I wanted to find the share of Cl replaced by Br at which SrCaCl4 (R-3m) had an effective hole mass of 1.038 mₑ, to within 0.002 mₑ, and ran rev-vdW-DF2 calculations in CP2K 2026.2 to find it. Only the settings 0, 25, 50, 75 and 100 % were available for runs, so I could not check anything in between.

The starting point was 50 %, and the run there gave 0.928 mₑ. The value was below the target, but a single run gave no direction, so I tried 0 % as well. That gave 1.039 mₑ. That matched the target of 1.038 mₑ within the tolerance, so I stopped. For exactly 1.038 mₑ, interpolating between the runs gave a setting of about 0.5 %.